**Finding the strain along [110] under uniaxial stress that gives PbTiO3 (P4mm) the wanted minimum direct gap**

We looked for the strain along [110] under uniaxial stress at which the minimum direct gap of PbTiO3 (P4mm) comes to 2.00 eV, give or take 0.02 eV. All runs were done with PBEsol in VASP. The available runs cover -0.75, 0, +0.75 and +1.5 %, and nothing in between or beyond.

At 0 %, the first result is 2.18 eV. That is too high, and one run doesn't show which way to go, so a second run follows at +1.5 %. It gives 1.99 eV.

This is close enough to the target of 2.00 eV, and the search ends after two runs. Between the runs, an interpolated estimate for exactly 2.00 eV is about +1.421 %.